We determine the biaxial strain in the (010) plane at which the volume per atom of ZrTi2NbO8 (C222) reaches 12.866 Å³ within 0.010 Å³, using PBE calculations in VASP 6.6.1. Within this study, simulations are restricted to 0, +0.8, +1.6 and +2.4 %.

Initially, at +2.4 %, the value is 13.074 Å³. Because stretching a crystal usually gives it more volume, a result that is too high points to +1.6 % as the next setting. This run gives 12.995 Å³. Next comes 0 %, the setting closest to the linear estimate of about +0.29 %. It gives 12.872 Å³. Agreement with the target of 12.866 Å³ is within the tolerance, which concludes the search after three runs.